I sought the biaxial strain in the (0001) plane at which the in-plane stress of LaFe2BiO6 (R3) comes to 2.421 GPa with a tolerance of 0.500 GPa, running PET-OMat-S calculations in UPET at several settings. The available data are limited to the settings -1.6, -0.8, +0.8 and +1.6 %.

The first run, at +1.6 %, gives 4.839 GPa. It is known that more stretching needs more tensile stress. With the current value too high, this points me towards -0.8 %, where the result is -2.538 GPa. A linear estimate from the last two results places the target near +0.81 %. I therefore ran at +0.8 %, the closest setting available, which gives 2.455 GPa. The result falls within the tolerance, and three runs were enough to reach it.